The task: among 11 crystals of space group P2/m, find one whose formation energy is -1.706 eV/atom, within 0.080 eV/atom. We run SevenNet-l3i5+D3(BJ) in SevenNet for one crystal at a time.

Here is the mean atomic mass of each candidate. These values are already known.

| candidate | mean atomic mass (u) |
|---|---|
| Hf3SnS8 | 75.89 |
| TiPtS4 | 61.86 |
| Bi4Te4SO | 139.44 |
| AlGaCu2O4 | 35.97 |
| Nb2O5 | 37.97 |
| YSc5N6 | 33.14 |
| Si3GeO8 | 23.74 |
| PtSnS4 | 73.67 |
| ZrPtS4 | 69.09 |
| ZrHf3S8 | 73.60 |
| InAgH4O4 | 29.07 |

To choose, we use what earlier results show for crystals of space group P2/m. Those with a higher mean atomic mass mostly have a higher formation energy as well. We start with YSc5N6. The result is -2.045 eV/atom. This is too low, so we go to a crystal with a higher mean atomic mass. That is Nb2O5, with 37.97 u. Its result is -2.477 eV/atom. The rule of thumb fails for Nb2O5. Its result is further from the target. Other things matter besides the mean atomic mass. We go on. We are below the target. So we look for a higher mean atomic mass. ZrHf3S8, at 73.60 u, gives -1.684 eV/atom. It meets the target within the tolerance. We have found our crystal.